We have 12 crystals of space group P2/m and want one with an effective hole mass of 1.022 mₑ, give or take 0.020 mₑ. The effective hole mass is obtained from PBE+D3(BJ) calculations in GPAW 26.7.0, for one candidate after another.

We already have the band gap for each candidate from previous calculations:

```
candidate,band gap (eV)
MnPbI2Cl2,1.650
ZrPtSe2S2,0.348
HfPtS4,0.644
Hf3PtS8,0.878
Sn2Se3S,0.541
ZrPtS4,0.565
Ga2Te2ICl,1.490
ZrHfS4,0.709
ZrTiN2Cl2,1.062
GeSn3S8,0.892
Ga4TeSe2S,0.766
ScAgBr4,1.336
```

We choose with a rule drawn from earlier results for crystals of space group P2/m: a larger band gap mostly means a larger effective hole mass.

The first candidate is ZrTiN2Cl2, with an effective hole mass of 0.852 mₑ. Since this falls short, we choose a candidate with a larger band gap, namely ScAgBr4 (1.336 eV). Its result is 1.010 mₑ. The result for ScAgBr4, 1.010 mₑ, lies within the tolerance, so we stop here.